**Finding a target effective electron mass within crystals of three elements**

Goal: an effective electron mass of 1.27 mₑ, with a tolerance of 0.03 mₑ. Candidates: 13 crystals of three elements. Method: PBE in VASP, one crystal per run.

The minimum direct gap of every candidate is known from earlier calculations and listed below.

| candidate | minimum direct gap (eV) |
|---|---|
| CuBiO2 (P3m1) | 0.9 |
| PbSO4 (Pmn2_1) | 4.1 |
| LaOF (P4/nmm) | 4.7 |
| YAlN2 (P-6m2) | 0.3 |
| Cu3I2Br (Imm2) | 0.9 |
| SnAs2S4 (Pnma) | 0.8 |
| Na3LiBr4 (P-43m) | 4.3 |
| Ga7As3P4 (R3m) | 0.8 |
| Rb3Na2Br5 (I4/mmm) | 3.8 |
| BaLiBi (P-62m) | 0.5 |
| NbAsO5 (Cc) | 2.0 |
| YGaO3 (P6_3/mmc) | 2.8 |
| CaMgGe (half-Heusler) | 1.2 |

Earlier results for crystals of three elements show that a larger minimum direct gap mostly goes with a larger effective electron mass. This guides the choice.

Starting with BaLiBi gives 0.11 mₑ.

Too low. A crystal with a larger minimum direct gap comes next: LaOF, at 4.7 eV. It gives 1.25 mₑ.

Done in two runs: this crystal is the one that was looked for.